# Searching over biaxial strain in the (001) plane for a target in-plane stress in Sr2NbRuO6 (I4/m)

For Sr2NbRuO6 (I4/m) I wanted the biaxial strain in the (001) plane at which the in-plane stress reaches 3.51 GPa, within 0.30 GPa. I searched for it with MACE-MPA-0 calculations in MACE. The available settings are -1.6, -0.8, +0.8 and +1.6 %. No runs are possible between or beyond these values.

I started at +0.8 %, which gave 1.72 GPa. The current value is too low. More stretching needs more tensile stress, so I chose +1.6 % as the next setting. It gave 3.35 GPa. Since this lies within the tolerance, no further runs were needed. The search took two runs in total.